Task: find the thickness of a film with (100) faces at which FeNi (P4/nmm) has a net spin moment per atom of 1.76 μB (tolerance 0.01 μB). Calculations are run with PBEsol in Quantum ESPRESSO 7.5. No settings other than 3.7, 4.9, 6.1 and 7.3 Å can be run.

A first run at 4.9 Å gives 1.72 μB. Too low, but one run does not show which way to go. At 7.3 Å, 1.67 μB is obtained. Moving the other way, to 3.7 Å, a value of 1.76 μB is obtained. The result lies within the tolerance of the target, so the search was ended after three runs.